**Selecting from crystals of three elements by minimum direct gap**

I wanted to find which of 12 crystals of three elements has a minimum direct gap of 5.298 eV, within 0.100 eV, calculating the minimum direct gap for one candidate at a time with LDA in SIESTA. I list the candidates with their mean atomic mass, which was available before the search.

```
candidate,structure,mean atomic mass (u)
MgIn2Se4,R-3m,81
BaHfN2,R3m,86
KLiS,P4/nmm,26
MgSiSb2,Pna2_1,74
ZnPbS2,Pmmn,84
Mo4Te7Se,P3m1,113
HfSiC2,P6_3mc,58
CuAgI2,P3m1,106
Mg2SnF6,P-62m,31
KIn2Cl3,Immm,63
Li2MgO2,P-3m1,14
W2SeS3,Cm,90
```

Among crystals of three elements, earlier results indicate that a higher mean atomic mass usually comes with a smaller minimum direct gap. This tells me which candidate to try.

I started with W2SeS3 and obtained 1.532 eV.

The result is below the target. Next came Li2MgO2, with a lower mean atomic mass of 14 u, which gave 5.280 eV.

This crystal is the one I was looking for.